Search for a target minimum direct gap among crystals that contain fluorine

A crystal with a minimum direct gap of 3.555 eV within 0.200 eV is sought among 11 crystals that contain fluorine. The calculations, performed one candidate at a time, employ MS2 in VASP 6.6.1. The geometries used here were obtained from an earlier relaxation with PBEsol.

The candidates and their known mean atomic mass are listed as follows.

| candidate | structure | mean atomic mass (u) |
|---|---|---|
| InOF | R-3m | 50 |
| Na6Te2ClO8F | Fm-3m | 32 |
| SnPbF4 | R-3m | 67 |
| Na2YTe2F | Cmmm | 68 |
| Na6Se2ClO8F | Fm-3m | 27 |
| YOF | R-3m | 41 |
| Na6S2ClO8F | Fm-3m | 21 |
| Na3Li2F5 | R-3m | 18 |
| NaF | rock salt | 21 |
| K2YTe2F | Cmmm | 74 |
| Li2YTe2F | Cmmm | 63 |

Among crystals that contain fluorine, previous calculations indicate that a higher mean atomic mass generally accompanies a smaller minimum direct gap, and the selection is made accordingly. The search starts with Na2YTe2F, which gives 1.608 eV. The result being too low, the search proceeds to InOF, whose mean atomic mass of 50 u is lower. It returns 2.067 eV. This result is too low, so a crystal with a lower mean atomic mass is chosen next: Na6Te2ClO8F, with a mean atomic mass of 32 u. It gives 3.420 eV. Accordingly, this is the crystal in question, and the search ends here.